The search covers 11 crystals that contain germanium. Target: a shear modulus of 52 GPa, tolerance 4 GPa. Each candidate is calculated separately with PBEsol in the unnamed plane-wave code.

Volume per atom for each candidate, from earlier calculations:

```
candidate           volume per atom (Å³)
Ge5SnN8 (Pm)                        13.0
ZnGeP2 (P-4m2)                      19.7
VMoGe4 (Cmmm)                       14.6
HfNiGe (P6_3mc)                     15.2
HfRu2Ge (P4/mmm)                    15.0
VWSi3Ge (P4mm)                      13.3
RuMoGe (P-6m2)                      14.3
GeSn3Se8 (C2)                       29.6
LaPt2SiGe (Pmm2)                    18.5
BeCu2GeTe2Se2 (C2)                  22.4
Ge2SnTe2Se (Cm)                     26.2
```

Within crystals that contain germanium, earlier results link a larger volume per atom to a lower shear modulus in most cases. The selection relies on this.

1. Starting with Ge5SnN8, the calculated shear modulus is 65 GPa.
2. Since the value exceeds the target, RuMoGe is chosen next for its larger volume per atom of 14.3 Å³. Result: 102 GPa.
3. The value for RuMoGe is further from the target than before, which the rule of thumb does not predict. Other factors besides the volume per atom apply, and the search proceeds. To bring the value down, a crystal with a larger volume per atom is taken: ZnGeP2, at 19.7 Å³. Its result is 51 GPa.

This is the crystal sought, and the search ends.